Sought is the one among 14 crystals of two elements whose Young's modulus equals 118 GPa within 20 GPa. Each candidate is calculated in turn with rSCAN using VASP 6.6.1. Known values of mean nearest-neighbour distance, from earlier calculations, are collected in the table below for all candidates.

```
candidate           mean nearest-neighbour distance (Å)
MgO (rock salt)                                   2.093
AlN (wurtzite)                                    1.884
BaO (rock salt)                                   2.768
GeO2 (rutile)                                     1.886
VN (rock salt)                                    2.048
GaSb (zinc blende)                                2.657
CaO (rock salt)                                   2.398
InAs (zinc blende)                                2.646
ZrN (rock salt)                                   2.291
BaTe (rock salt)                                  3.544
TiN (rock salt)                                   2.115
SiGe (zinc blende)                                2.405
TiPd3 (Cu3Au type)                                2.753
Si2Ge (I4_1/amd)                                  2.374
```

Since earlier results for crystals of two elements show a lower Young's modulus mostly where the mean nearest-neighbour distance is larger, the candidates are chosen with this in mind.

A first calculation, for GeO2, yields a Young's modulus of 376 GPa.

Since the result is too high, the next candidate has a larger mean nearest-neighbour distance. InAs, with 2.646 Å, gives 64 GPa.

According to a straight line through the last two results, the target corresponds to a mean nearest-neighbour distance near 2.514 Å. SiGe, whose mean nearest-neighbour distance of 2.405 Å is closest among those left, yields 153 GPa.

For a target of 118 GPa, the expected mean nearest-neighbour distance range is 2.405 Å to 2.646 Å, given the results so far and the rule that steered the search. Among the candidates not yet tried, none lies in it. The closest computed value is 153 GPa, belonging to SiGe.